Worked exercise: setting the mean nearest-neighbour distance of HgS (zinc blende) through the share of S replaced by Se

Using WC in SIESTA, we searched for the share of S replaced by Se at which the mean nearest-neighbour distance of HgS (zinc blende) equalled 2.621 Å within 0.006 Å. The available settings were 0, 25, 50, 75 and 100 %, and no calculations were made between or beyond them.

A first run was made at 25 %. It gave 2.584 Å. As the first value was too low and its trend unknown, a second run was made at 75 %, which gave 2.618 Å. This fell within the tolerance, so the search was complete after two runs.